This search goes through 14 crystals that contain indium until one reaches a maximum zone-centre phonon frequency without LO shift of 210 cm⁻¹ within 10 cm⁻¹. Calculations use revPBE+D3(BJ) in CP2K 2026.2, one candidate at a time. The mean atomic mass is available for each candidate beforehand:

```
candidate           mean atomic mass (u)
InAs (zinc blende)                 94.87
Al3In2As3P2 (Imm2)                 59.73
Li3InSe2 (Cmme)                    48.93
In2AsP (P-4m2)                     83.88
In2O (Pn-3m)                       81.88
In2SbP (R3m)                       95.59
In2AsN (P-4m2)                     79.64
InSe (P6_3/mmc)                    96.90
In2SbAs (P-4m2)                   106.58
AlGaIn2Se6 (P-6m2)                 80.02
Al2InP2N (P3m1)                    40.79
AlInSbAs (Pm)                      84.62
AlGaIn2O6 (P-6m2)                  42.23
InAg3 (Cu3Au type)                109.61
```

Among crystals that contain indium, a higher mean atomic mass has mostly gone with a lower maximum zone-centre phonon frequency without LO shift in earlier results. The search uses this to pick candidates.

For AlInSbAs, the first candidate, the calculated maximum zone-centre phonon frequency without LO shift is 348 cm⁻¹.

Since the value is too high, we choose In2SbAs, whose mean atomic mass is higher at 106.58 u. The result is 204 cm⁻¹.

This crystal meets the target of 210 cm⁻¹ within tolerance, so the search stops.